The task is to find, among 8 crystals that contain osmium, a crystal whose Young's modulus is 112 GPa to within 9 GPa. I run PET-MAD-S 1.6 calculations in UPET for one candidate after another. For each candidate, the mean nearest-neighbour distance is known from earlier calculations and is given here.

```
candidate,structure,mean nearest-neighbour distance (Å)
Hg3Os4Si3,C2/m,2.5244
OsPb,P2_13,2.7622
TiOs,CsCl type,2.6753
OsO3,ReO3 type,1.8658
LuYCuOs,F-43m,2.9262
Ta4Ru3Os,C2,2.6894
OsS2,Pa-3,2.2820
YMgScOs,F-43m,2.9804
```

I choose the next candidate using a trend from earlier results: in crystals that contain osmium, a larger mean nearest-neighbour distance mostly comes with a lower Young's modulus.

I start with OsO3, whose Young's modulus comes out as 329 GPa. That is too high, so I turn to a crystal with a larger mean nearest-neighbour distance: TiOs, whose mean nearest-neighbour distance is 2.6753 Å. It gives 254 GPa. Too high, so the next candidate should have a larger mean nearest-neighbour distance. I pick LuYCuOs, with 2.9262 Å, which gives 100 GPa. To bring the value up, I go to a crystal with a smaller mean nearest-neighbour distance: OsPb (2.7622 Å). It gives 108 GPa. This crystal meets the requirement, so no further candidates need to be checked.